Which of 11 crystals that contain tantalum has a density of 5.2 g/cm³, to within 0.3 g/cm³? The density is calculated with MACE-MPA-0 in MACE, one candidate at a time.

The candidates, with their known mean atomic mass:

| candidate | structure | mean atomic mass (u) |
|---|---|---|
| Ta4WMo5 | P4/mmm | 139 |
| K3TaNb2O9 | Amm2 | 42 |
| Ba2TaBiSe6 | Fm-3m | 114 |
| TaAlO4 | I4_1/a | 45 |
| ScTa2VO8 | Imm2 | 49 |
| Ba4TaGaO8 | C2/m | 66 |
| TiTaNbRu9 | P4mm | 103 |
| Ta3NbC2 | P3m1 | 110 |
| TaNbV2C4 | P4/mmm | 53 |
| TaAlO4 | P-1 | 45 |
| TaCrN | P4/nmm | 82 |

Earlier results for crystals that contain tantalum show that those with a higher mean atomic mass mostly have a higher density. This guides the choice here, though the rule is drawn from crystals that contain tantalum only. Starting with TaCrN, the result is 12.2 g/cm³. That is too high, so next comes a crystal with a lower mean atomic mass: K3TaNb2O9, at 42 u. It gives 5.1 g/cm³. This is the crystal in question, and the search ends.